Question: at which biaxial strain in the (001) plane does the density of Sc3InN4 (C2/m) reach 5.45 g/cm³, within 0.01 g/cm³? Calculations with SevenNet-0 in SevenNet 0.13.0 answer it. Only the following settings are available: -1, 0, +1 and +2 %.

The first run is at +2 %. It gives 5.27 g/cm³.
Because stretching a crystal usually lowers its density and the current value is too low, the next setting to try is +1 %. This yields 5.33 g/cm³.
By a linear estimate the target lies near -1.0 %. The nearest setting available is -1 %. Result: 5.46 g/cm³.
This lies within the tolerance. The search ends.